This section determines the biaxial strain in the (001) plane that gives ZnCdHgTe3 (Imm2) a mean nearest-neighbour distance of 2.741 Å, within 0.002 Å, from Stillinger-Weber calculations in LAMMPS 22 Jul 2025. The available settings are limited to -3, -1.5, 0, +1.5 and +3 %.

At 0 %, the first calculation yields 2.727 Å.

So far the result is too low. From physics, stretching a crystal usually moves its atoms apart. This points to +1.5 %, and the run gives 2.740 Å. This satisfies the tolerance, and the search concludes.